We seek the pressure at which Ti2NbW3N6 (P3m1) attains a lattice parameter c of 16.900 Å, within 0.006 Å, using MACE-MPA-0 calculations in MACE 0.3.16. Calculations are, however, available only at 0, 2.5, 5, 7.5 and 10 GPa, so the answer must be drawn from these settings alone.

Starting at 0 GPa, one obtains 16.966 Å. 5 GPa is the setting taken next. The reasoning is straightforward: the value is at present too high, and pressure usually shortens the lattice parameters. At 5 GPa the calculation gives 16.900 Å. This falls within the tolerance, and the search concludes after two runs.